## GaN (zinc blende): finding the thickness of a film with (110) faces that gives the wanted electron affinity

At what thickness of a film with (110) faces does the electron affinity of GaN (zinc blende) come to 4.138 eV within 0.005 eV? I determined this with PBE calculations in GPAW. The geometries come from an earlier relaxation with PBEsol. The available runs cover 4.9, 8.1, 11.3 and 14.6 Å and nothing in between.

I start at 4.9 Å and get 4.226 eV.

My first run used a setting at one end of the available range, and the value came out too high. That left only the settings on one side. I ran 8.1 Å next, and it gave 4.141 eV. That is within the tolerance, so I ended the search here after two runs.